### Tuning the ionisation energy of AlIn2As3 (I-4m2) by thickness of a film with (100) faces

This study addressed the thickness of a film with (100) faces required for an ionisation energy of 5.22 eV in AlIn2As3 (I-4m2), within 0.01 eV. The ionisation energy was calculated with PBE using CP2K. Prior to these calculations, the structures were relaxed with r2SCAN. Only the settings 4.2, 6.3, 8.4 and 10.5 Å were available for the calculations.

The search began at 6.3 Å, which gave 5.00 eV. The first value was too low. To find the direction of change, a run at 8.4 Å was added, yielding 4.99 eV. Reversing the direction of the last step, a run at 4.2 Å gave 5.22 eV. With this value within the tolerance, the search ended.